This run series determines the thickness of a film with (11-20) faces at which the electron affinity of AlInSbAs (P3m1) reaches 3.5 eV, within 0.1 eV. Each run is a PBEsol calculation in GPAW. Structure relaxation was done in a separate step with HSE06. Calculations are restricted to the settings 4.3, 8.6, 13 and 17.3 Å.

A first calculation is made at 8.6 Å. It returns 3.8 eV. Since the value is too high, the setting has to change. Which way to change it is unknown after one run. The run at 13 Å gives 4.0 eV. The last step increased the distance to the target. The next setting, 4.3 Å, lies on the other side. The calculation gives 3.5 eV. The target of 3.5 eV is reached within the tolerance. The search stops after three runs.

The following table summarizes every run. Rows follow the order in which the runs were made.

```
thickness (Å)  electron affinity (eV)
8.6                               3.8
13                                4.0
4.3                               3.5
```